# Matching a target density among crystals of space group I-4m2

Among 11 crystals of space group I-4m2, we look for one with a density of 11.76 g/cm³, within 0.30 g/cm³, calculating each candidate separately with r2SCAN in the unnamed code. Each candidate is listed here with its mean atomic mass, which needs no new calculation.

```
candidate  mean atomic mass (u)
Zr2SiGeO8                 34.26
InAu2Pd                  153.79
Ga2InSn3                 101.73
In5As2P3                  81.69
TiTaNb2C4                 57.83
ZrTaV4                    79.32
PdPtSi                   109.86
ZrPtRuSi2                 88.71
RbZn2AsSe                 74.02
Nb4CN2                    58.81
Zn5Se2S3                  58.10
```

For crystals of space group I-4m2, earlier results suggest that the mean atomic mass and the density tend to rise together. Candidates with a higher mean atomic mass are therefore expected to have a higher density.

Calculating Ga2InSn3 first gives a density of 6.87 g/cm³. Too low. A higher mean atomic mass should help, so InAu2Pd (153.79 u) comes next and yields 14.62 g/cm³. Too high. A lower mean atomic mass should help, so PdPtSi (109.86 u) comes next and yields 11.89 g/cm³. This crystal is the one that was looked for, and the search ends here.